Using r2SCAN in the unnamed code, I searched for the biaxial strain in the (001) plane at which AlNi (CsCl type) has a maximum zone-centre phonon frequency without LO shift of 300.9 cm⁻¹, with a tolerance of 0.9 cm⁻¹. In practice, runs were possible at the following settings and no others: -1.5, -0.75, 0, +0.75 and +1.5 %.

The search began with a run at -1.5 %, giving 318.7 cm⁻¹. The first run used the setting at one end of the available range, and the value it gave was too high. This meant that only the settings on one side of it were left to try, so the next run used 0 %, which gave 309.2 cm⁻¹. A linear estimate based on the last two runs gives about +1.31 %. The nearest available setting is +1.5 %, and there the result is 300.7 cm⁻¹. This lies close enough to the target of 300.9 cm⁻¹, and the search was therefore stopped after three runs.